Calculations with PBE in FLEUR locate the biaxial strain in the (110) plane that brings the band gap of SrTiO3 (cubic perovskite) to 1.763 eV, within 0.009 eV. The crystal structures were relaxed beforehand with PBEsol. The computed data cover only the settings 0, +0.8, +1.6 and +2.4 %.

The first run, at 0 %, gives 1.891 eV. A value above the target at the outermost setting leaves settings on one side only. The next, +0.8 %, yields 1.832 eV. By a straight line through the two latest runs, the target lies at about +1.74 %, so +1.6 % is next, giving 1.769 eV. As this lies within the tolerance, no further runs are needed. The search took three runs.